This section follows a search through 15 crystals that contain bismuth for a band gap of 1.321 eV, with a tolerance of 0.100 eV, where each candidate was calculated in turn with mBJ in VASP. Each structure entered these calculations after a prior relaxation with PBEsol.

The following table gives the known mean atomic mass of each candidate.

| candidate | mean atomic mass (u) |
|---|---|
| GeBi2Te4 (I-4m2) | 143.00 |
| GeBiSbS4 (I-4m2) | 75.94 |
| NaBiTeSe (P3m1) | 109.64 |
| NaLiBi2Se4 (P4mm) | 95.47 |
| Li2BiSbO6 (R3) | 44.06 |
| BiAsO4 (I4_1/a) | 57.98 |
| NaPb2BiO6 (P4mm) | 74.24 |
| Li2BiPO6 (R3) | 34.98 |
| Na6BiP (R-3m) | 47.24 |
| Bi2Sb2Te5Se (Cm) | 137.85 |
| Na2NbBiO6 (R3) | 44.39 |
| YScBi2O6 (R3) | 64.78 |
| NaSn2BiO6 (Cmm2) | 56.54 |
| TaBi2SbO8 (Cm) | 70.72 |
| Li2BiAsO6 (R3) | 39.38 |

The choice of candidates was guided by a trend seen earlier for crystals that contain bismuth: where the mean atomic mass is higher, the band gap is mostly smaller.

The first calculation, for Na6BiP, gives a band gap of 1.180 eV.

The value is too low, which points to a crystal with a lower mean atomic mass, and Li2BiSbO6, whose mean atomic mass is 44.06 u, yields 2.964 eV.

To bring the value down, the search moves to a higher mean atomic mass and takes Na2NbBiO6 (44.39 u), which gives 2.603 eV.

After three runs, the search closes without finding the crystal. The rule that guided it, applied to the values obtained, calls for a mean atomic mass from 44.39 u to 47.24 u, but no remaining candidate has a mean atomic mass in that range. The closest value came from Na6BiP, which gave 1.180 eV.